Density of Ga2BP3 (Cmc2_1) as a function of strain along [010] under uniaxial stress

Calculations with MS0, performed in VASP 6.6.1, are used to determine the strain along [010] under uniaxial stress at which Ga2BP3 (Cmc2_1) attains a density of 4.025 g/cm³, within 0.004 g/cm³. Calculations can be carried out only at the following settings: -1.5, -0.75, 0, +0.75 and +1.5 %.

The first run, at 0 %, gives 3.985 g/cm³. At this stage the result was too low. It is known that stretching a crystal usually lowers its density. Accordingly, the search moved to -1.5 %, where the calculated value was 4.027 g/cm³.

This satisfies the tolerance. In total the search comprised two runs. An interpolation between the runs gives about -1.429 % for exactly 4.025 g/cm³.